### A target volume per atom among crystals of three elements

We search 10 crystals of three elements for a volume per atom of 21.4 Å³, within 0.6 Å³, calculating one candidate after another with r2SCAN+D3(BJ)-ATM as implemented in the unnamed plane-wave code.

We already know the mean atomic mass of each candidate, collected in the table below.

| candidate | structure | mean atomic mass (u) |
|---|---|---|
| BaSrTe2 | R-3m | 120.0 |
| ZnSn3O4 | Pmm2 | 60.7 |
| BSbO4 | I4_1/amd | 32.8 |
| YNbO4 | C2/c | 41.0 |
| CuInS2 | P-4m2 | 60.6 |
| SrTiO3 | R-3 | 36.7 |
| TaWS4 | Cm | 82.2 |
| LiAlTe2 | Amm2 | 72.3 |
| AlCuSe2 | I-42d | 62.1 |
| H2C7S6 | P-1 | 18.6 |

Looking at earlier results for crystals of three elements, a higher mean atomic mass usually comes with a larger volume per atom. The search makes use of this.

Our first calculation, for H2C7S6, yields 15.3 Å³.

The last result is too low, which points to a crystal with a higher mean atomic mass. For SrTiO3, with 36.7 u, we get 13.1 Å³.

Contrary to expectation, SrTiO3 takes us further from the target. The mean atomic mass is evidently not the whole story, and the search continues. Since the result is below the target, the next candidate should have a higher mean atomic mass. We pick AlCuSe2 (62.1 u), which gives 21.4 Å³.

It therefore matches the target of 21.4 Å³, and the search is complete.